We look for the strain along [11-20] under uniaxial stress at which HfSnSe2S2 (P3m1) has a band gap of 0.983 eV, within 0.010 eV, and run r2SCAN+D3(BJ) calculations in the unnamed code to find it. The data set contains runs at -2.25, -1.5, -0.75 and 0 % only.

At -2.25 %, the first calculation yields 0.782 eV.

A value that is too low at the outermost setting leaves only one direction open. The search therefore tries -1.5 % next and obtains 0.853 eV.

The last two runs, joined by a straight line, point to about -0.13 %. The closest available setting, 0 %, gives 0.988 eV.

With this result inside the tolerance, the search is complete.